This memo records a search for the pressure at which BaO (rock salt) reaches a density of 6.7 g/cm³, give or take 0.1 g/cm³. All runs use rigid-ion Morse in LAMMPS 22 Jul 2025. My runs are limited to 0, 1.5, 3 and 6 GPa.

At 0 GPa the result is 6.1 g/cm³. The value so far is too low. Since pressure raises the density, I moved to 1.5 GPa, which gave 6.3 g/cm³. The direction was right, but the step was too short. The next run is at 6 GPa, with 6.7 g/cm³. This value is acceptable, and I stopped the search.